# Strain along [100] under uniaxial stress required for a target mean nearest-neighbour distance in Si4Ge5Sn (I-4)

A target mean nearest-neighbour distance of 2.430 Å, with a tolerance of 0.001 Å, is set for Si4Ge5Sn (I-4). The required strain along [100] under uniaxial stress is located by calculations with PBEsol in GPAW. Runs are possible only at the following settings: -1, 0, +1 and +2 %.

A first run is made at 0 % and gives 2.427 Å.
Because stretching a crystal usually moves its atoms apart, and the value so far is too low, the search was moved to +1 %. A value of 2.430 Å was found.
This is within the tolerance, and the search ends after two runs.